We want to find the share of Si replaced by Ge that brings the band gap of Si3N4 (P6_3/m) to 4.014 eV, give or take 0.090 eV, using LDA in SIESTA 5.4.2. Structural relaxation was done in a separate step with PBEsol, ahead of these calculations. Runs can be done at 0, 33.3, 50, 83.3 and 100 %, but not at any setting in between or beyond.

The search begins at 33.3 %, with a result of 3.568 eV. That is too low, and one run does not show which way to go, so a second run is made at 50 %. It gives 3.322 eV.

A straight line through the last two runs reaches the target at about 3 %. The nearest available setting is 0 %, which gives 3.992 eV. This lies within the tolerance, and we stop here after three runs.